Matching a target density in ZrTe5 (Cmcm) by varying the strain along [100] under uniaxial stress

The question here is at which strain along [100] under uniaxial stress the density of ZrTe5 (Cmcm) reaches 6.17 g/cm³, within 0.01 g/cm³. We answer it with PBE+D3(BJ) calculations in VASP 6.6.1. The calculations are restricted to the following settings: 0, +1, +2 and +3 %.

A first calculation at 0 % gives a value of 6.28 g/cm³.

With the value too high, the choice of the next setting follows from the fact that stretching a crystal usually lowers its density. Accordingly, +2 % is tried next, and it yields 6.21 g/cm³.

A straight line through the last two runs reaches the target at about +3.1 %. The nearest available setting is +3 %, which gives 6.17 g/cm³.

The search is therefore complete after three runs.